### Screening films with (100) faces for a target electron affinity

Among 15 films with (100) faces, a crystal with an electron affinity of 1.79 eV, within 0.20 eV, was sought. Candidates were calculated one after another using r2SCAN+D3(BJ)-ATM in the unnamed plane-wave code.

Earlier calculations had already given band gap for every candidate. These values are listed below.

| candidate | crystal structure | film | band gap (eV) |
|---|---|---|---|
| BiVO4(100) | I4_1/amd | 11.0 Å | 2.754 |
| Sr3Ca3Ti6Se4O14(100) | – | 8 Å, Se at the surface | 1.179 |
| Mg4Zn3O7(100) | C2/m | 9.5 Å | 2.157 |
| SrCu2S2(100) | I4/mmm | 11.2 Å | 0.566 |
| Sr2ZrTiO6(100) | I4/m | 8.3 Å | 3.377 |
| SrCaTi2O6(100) | – | 8 Å, O at the surface | 2.856 |
| Ga2InAs3(100) | Imm2 | 4.1 Å | 1.878 |
| ScHfTaO6(100) | P4_2nm | 4.8 Å | 4.510 |
| Li2MgZrO4(100) | I-4m2 | 6.3 Å | 3.421 |
| AlGa2As3(100) | Imm2 | 8.0 Å | 1.352 |
| Al2O3(100) | C2/m | 17.4 Å | 5.271 |
| Sr3Ca3Ti6S4O14(100) | – | 8 Å, S at the surface | 1.631 |
| ZrSO(100) | P4/nmm | 10.7 Å | 1.866 |
| BaZrO3(100) | I4/mcm | 6.0 Å | 4.083 |
| ZnAlNO(100) | Pca2_1 | 5.5 Å | 2.567 |

Earlier results for films with (100) faces showed that those with a larger band gap mostly had a smaller electron affinity. This guided the choice of candidates.

1. The first candidate was ZnAlNO(100), with an electron affinity of 3.06 eV.
2. Since the last result exceeded the target, BaZrO3(100) was tried next, as its band gap of 4.083 eV was larger. It gave 0.87 eV.
3. A straight line through the last two results gave about 3.446 eV for the band gap at the target. The candidate left closest to this was Li2MgZrO4(100), at 3.421 eV, and it gave 1.89 eV.

Its result lay close enough to the target of 1.79 eV, so this was the crystal that was looked for.